A screen of crystals of space group Pa-3 by linear thermal expansion coefficient at 300 K

Our aim was to find a candidate among 12 crystals of space group Pa-3 with a linear thermal expansion coefficient at 300 K within 0.20 ×10⁻⁶/K of 6.05 ×10⁻⁶/K. The calculations were done one crystal at a time in Quantum ESPRESSO with PBEsol.

We start from the shear moduli of the candidates, which were calculated before:

| candidate | shear modulus (GPa) |
|---|---|
| OsSe2 | 115.67 |
| SnO2 | 106.04 |
| RuS2 | 133.10 |
| PtAs2 | 92.05 |
| RuTe2 | 83.77 |
| AuSb2 | 28.46 |
| PtSb2 | 62.07 |
| GeO2 | 153.37 |
| PdAs2 | 54.83 |
| OsS2 | 149.27 |
| SiO2 | 225.89 |
| RuSe2 | 103.44 |

Previous results for crystals of space group Pa-3 suggest that the shear modulus and the linear thermal expansion coefficient at 300 K tend to move in opposite directions: a higher shear modulus mostly means a smaller linear thermal expansion coefficient at 300 K. We let this guide our choice.

For PtSb2, our first candidate, we get a linear thermal expansion coefficient at 300 K of 7.90 ×10⁻⁶/K.

The value is above the target, so we picked RuS2, which has a higher shear modulus (133.10 GPa). Its result is 5.91 ×10⁻⁶/K.

So this is the crystal we were looking for.